### Which biaxial strain in the (110) plane brings TiSiC2 (P-4m2) to the wanted bulk modulus?

This report tracks a search: we vary the biaxial strain in the (110) plane for TiSiC2 (P-4m2) until its bulk modulus reaches 199.6 GPa within 1.0 GPa, calculating with PBEsol in Quantum ESPRESSO. We restrict the search to -2, -1, 0, +1 and +2 %, since the setup allows runs at these settings only.

At 0 %, the first calculation yields 189.9 GPa. This is too low, and one run does not show which way to go, so we make a second run at +2 %. It gives 180.2 GPa. A linear estimate from the last two runs puts the target near -2.0 %. We run the nearest available setting, -2 %, and get 199.2 GPa. The value is close enough to 199.6 GPa, so no further runs follow.